Using PBE in VASP, I look for the strain along [0001] under uniaxial stress at which the uniaxial stress of NiHI (P6_3/mmc) equals −1.35 GPa, within 0.20 GPa. You can choose among -1.5, -0.75, +0.75 and +1.5 %, since these are the settings at which runs can be done.

My first run, at +0.75 %, gives 0.88 GPa. With the value too high, I look at what we know: more stretching needs more tensile stress. This points me to −0.75 %, and that run gives −0.93 GPa. The last step went the right way but not far enough, so I go further, to −1.5 %. This gives −1.93 GPa. Neither −1.5 % nor −0.75 % gives a result within the tolerance, although they are neighbours and −1.35 GPa lies between their results. There is no setting in between to try. The closest is −0.75 %, at −0.93 GPa, and a straight line between the two results suggests about −1.06 %.